We look for a crystal among 12 crystals that contain germanium whose band gap is 3.35 eV, within 0.10 eV. The band gap is calculated with PBEsol, using Quantum ESPRESSO, for one candidate after the other. The structures used here come from an earlier relaxation with LDA, not with the method of the present calculations. The table below lists the mean atomic mass of each candidate, which is already known.

| candidate | mean atomic mass (u) |
|---|---|
| Si2GeO6 (C222) | 25.0 |
| Si2GeN4 (R3m) | 26.4 |
| Si3GeC2 (P3m1) | 30.2 |
| CoGe (P2_13) | 65.8 |
| Si7Ge (R3m) | 33.7 |
| SiGe2Sn (R3m) | 73.0 |
| Mg4SiGe3N8 (P1) | 28.5 |
| ZrGeO3 (cubic perovskite) | 42.4 |
| SiGe2 (I4/mmm) | 57.8 |
| Cs2Ge2Br3Cl3 (Cm) | 75.7 |
| GeO2 (P6_222) | 34.9 |
| CoPtSiGe (Pmn2_1) | 88.7 |

In earlier results for crystals that contain germanium, the mean atomic mass and the band gap mostly move in opposite directions, so a higher mean atomic mass points to a smaller band gap. This guides the choice.

1. For SiGe2, the first candidate, the calculated band gap is 0.00 eV.
2. That is too low. Moving to a lower mean atomic mass, we take Si2GeO6, whose mean atomic mass is 25.0 u. Its result is 4.76 eV.
3. The linear estimate from the last two results is a mean atomic mass of about 34.7 u. The closest remaining candidate is GeO2, with 34.9 u, and it yields 3.43 eV.

Since this is close enough to 3.35 eV, we have found the crystal and stop here after three runs.